## Finding the biaxial strain in the (0001) plane that gives Ta2SiS2 (R-3m) a target volume per atom

We want to find the biaxial strain in the (0001) plane at which Ta2SiS2 (R-3m) has a volume per atom of 17.984 Å³, to within 0.020 Å³, using PBE+D3(BJ) in VASP. Only the settings -1.5, -1, -0.5 and 0 % are available for runs, so the search is limited to these.

The search begins at 0 %, where the value is 18.180 Å³.

Our current value is too high. Physics points the way here: stretching a crystal usually gives it more volume. Following that, we moved to −1 % and obtained 17.971 Å³.

This lies within the tolerance of the target, so the search ends here, after two runs.